Calculations with PET-OMAD-S in UPET 0.3.1 are used to find at which pressure the lattice thermal conductivity at 300 K of KNbO3 (R3m) comes to 10.68 W/(m K), within 0.10 W/(m K). Runs could be performed at 0, 2, 4 and 6 GPa and at no other settings.

At 2 GPa, the first run yields 9.42 W/(m K). This is too low, and one run does not show which way to go, so a second run is made at 6 GPa. It gives 10.74 W/(m K). That result is within the tolerance, and no further runs were needed. By interpolation, the value would be exactly 10.68 W/(m K) at about 5.82 GPa.